The target was a density of 6.51 g/cm³, within 0.01 g/cm³, for SbAs3 (Pm), to be reached by choosing the pressure. The calculations were done with LDA in CP2K. The calculations could be set up only at the following settings: 0, 0.5, 1 and 2 GPa.

At 0 GPa, the first result was 6.29 g/cm³.

The last value was too low. The next setting, 0.5 GPa, was taken from the side indicated by the fact that pressure raises the density, and the run gave 6.35 g/cm³.

A straight line through the last two runs reached the target at about 1.83 GPa. The nearest available setting was 2 GPa, which gave 6.51 g/cm³.

The result matched the target of 6.51 g/cm³ within the tolerance, and no further runs were made.